### Among crystals that contain cadmium: finding a crystal with a given band gap

The task was to find a crystal with a band gap of 1.78 eV, within 0.07 eV, among 9 crystals that contain cadmium. Calculations used PBE in Quantum ESPRESSO, one crystal after another. The geometries came from an earlier relaxation with LDA.

The mean atomic mass was already known for every candidate. It is listed below.

\begin{tabular}{lr}
\hline
candidate & mean atomic mass (u) \\
\hline
Sc2CdS4 (Ama2) & 47 \\
Mg2CdHg2S5 (I-4m2) & 72 \\
LiCdAu2Pt4 (Pmmm) & 162 \\
MgZn4CdS6 (R3m) & 49 \\
AlCdS2Cl (P2/m) & 48 \\
ZnCdTeSe (Pmm2) & 96 \\
Mg2CdHg2Te5 (I-4m2) & 120 \\
MgCdTe2 (P3m1) & 98 \\
CdHgTeS (R3m) & 118 \\
\hline
\end{tabular}

Among crystals that contain cadmium, a higher mean atomic mass had mostly gone with a smaller band gap in earlier results. We used this to choose.

ZnCdTeSe was calculated first. The band gap was 0.73 eV.

That was too low. So a crystal with a lower mean atomic mass came next: Sc2CdS4, with 47 u. It gave 1.81 eV.

This was the one. It met the target of 1.78 eV, and the search ended after two runs.